The aim here is a volume per atom of 13.047 Å³ for LaYTaNbO8 (P2), accurate to 0.020 Å³, and the setting to vary is the biaxial strain in the (001) plane. All runs use PBEsol in VASP 6.6.1. We should keep in mind that runs can only be made at the following settings: -0.75, 0, +0.75 and +1.5 %.

The first run, at 0 %, gives 12.800 Å³. The value so far is too low. Since stretching a crystal usually gives it more volume, the next setting should lie on the side this indicates, and so we take +0.75 %, which gives 12.919 Å³. If we draw a straight line through the last two points, it meets the target near +1.56 %. We take +1.5 %, the closest setting we have, and obtain 13.038 Å³. With this the target of 13.047 Å³ is reached within the tolerance, and the search ends after three runs.

In order of execution, the runs discussed so far are summarised below.

\begin{tabular}{lr}
\hline
strain (\%) & volume per atom (Å³) \\
\hline
0 & 12.800 \\
0.75 & 12.919 \\
1.5 & 13.038 \\
\hline
\end{tabular}